## Search of crystals with the fluorite structure for a wanted elastic constant C11

It was to be found which of 15 crystals with the fluorite structure reaches an elastic constant C11 of 175.7 GPa, within 20.0 GPa. For this, the candidates were calculated one at a time with PBE, using VASP.

The volume per atom of each candidate is known from earlier calculations and is listed below.

```
candidate  volume per atom (Å³)
BaCl2                    33.913
BaBr2                    38.966
NiPt2                    15.952
CaF2                     13.984
NiCu2                    13.810
AuSb2                    27.096
IrSn2                    22.189
ErH2                     11.919
FeCu2                    14.608
PtSn2                    23.448
SrCl2                    29.181
TiO2                      9.420
CoCu2                    14.124
HgF2                     15.040
HfO2                     10.876
```

The candidates were chosen with the help of earlier results for crystals with the fluorite structure, in which a larger volume per atom mostly goes together with a lower elastic constant C11.

The first candidate taken was TiO2, and its elastic constant C11 came out as 590.4 GPa.

To bring the result down, BaCl2 was taken next, as its volume per atom of 33.913 Å³ is larger. It gave 51.4 GPa.

From a straight line through the last two results, a volume per atom of about 28.265 Å³ would be needed. SrCl2, with 29.181 Å³, is the closest of those left and gave 66.7 GPa.

Too low a result was obtained, and the next candidate, IrSn2, was picked for its smaller volume per atom of 22.189 Å³. Its result is 163.6 GPa.

The tolerance is met, so this is the crystal that was being looked for.